### Which pressure gives MoB (Cmcm) the wanted lattice parameter b

To find the pressure at which the lattice parameter b of MoB (Cmcm) is 8.501 Å, within 0.004 Å, I ran a series of calculations with r2SCAN in GPAW 26.7.0. Bear in mind that the calculations can be set up at 0, 2.5, 5 and 10 GPa and at no other settings.

At 10 GPa, the first calculation came out at 8.418 Å.

The value so far was too low, and since pressure usually shortens the lattice parameters, the next setting had to lie on the side that corrects this. I chose 2.5 GPa, which gave 8.478 Å.

A linear estimate from the last two runs gives roughly −0.4 GPa, and since 0 GPa is the nearest available setting, I ran that and obtained 8.499 Å.

Since this lies within the tolerance, the search was complete after three runs.